### Which biaxial strain in the (001) plane gives Al4Sb3As (I-42m) the wanted effective electron mass

This search looks for the biaxial strain in the (001) plane at which the effective electron mass of Al4Sb3As (I-42m) comes to 0.323 mₑ, within 0.001 mₑ, using SCAN in VASP. The search is limited to the settings -2.4, -1.2, 0, +1.2 and +2.4 %.

At -1.2 %, the first calculation yields 0.320 mₑ. This is too low, and one run does not show which way to move, so the second run goes to 0 %. It gives 0.224 mₑ. We turn back and run at -2.4 %, on the other side, which gives 0.323 mₑ. With the result inside the tolerance around the target of 0.323 mₑ, the search finishes after three runs.